Which biaxial strain in the (010) plane gives Al4SbAs2P (Pm) a minimum direct gap of 0.879 eV, within 0.008 eV? Each run is a WC calculation in GPAW. Before the calculations, each structure was relaxed using PBEsol. Runs are limited to -2.25, -1.5, -0.75 and 0 %.

First run at -2.25 %: 0.753 eV.

The first run used a setting at one end of the available range, and its value came out too low. Only settings on one side remain, so the next run uses -1.5 %. It gives 0.809 eV.

The last two points put the target near -0.56 % on a straight line. Run at -0.75 %, the nearest available, gives 0.857 eV.

Continuing in the same direction to 0 % gives 0.895 eV.

The search ends without a match. -0.75 % and 0 % are neighbours among the available settings, and their results bracket 0.879 eV without either falling within the tolerance. Closest is 0 %, with 0.895 eV. Linear interpolation puts the target at about -0.32 %.